Looking through crystals of space group P4/nmm for a set maximum zone-centre phonon frequency without LO shift

The task is to find, among 9 crystals of space group P4/nmm, one with a maximum zone-centre phonon frequency without LO shift of 443 cm⁻¹, give or take 10 cm⁻¹. Each candidate is calculated in turn with PBEsol in the unnamed plane-wave code.

Each candidate's bulk modulus is already known from past calculations. The table gathers them in one place.

```
candidate  bulk modulus (GPa)
NaAuSe                   43.2
BaIn2                    27.7
TiPdSi                  153.3
ZrCoGe2                 140.4
LaMgBN                   98.8
LiAlGe                   44.4
NaZnGe                   37.6
LaMnAs                   55.5
ThSbS                    93.8
```

Among crystals of space group P4/nmm, a higher bulk modulus usually goes with a higher maximum zone-centre phonon frequency without LO shift. The search uses this as a guide. We start with ZrCoGe2. The calculation gives 312 cm⁻¹. This is below the target. A candidate with a higher bulk modulus should help, and TiPdSi has one, at 153.3 GPa. Its result is 446 cm⁻¹. This crystal is the one the search was looking for.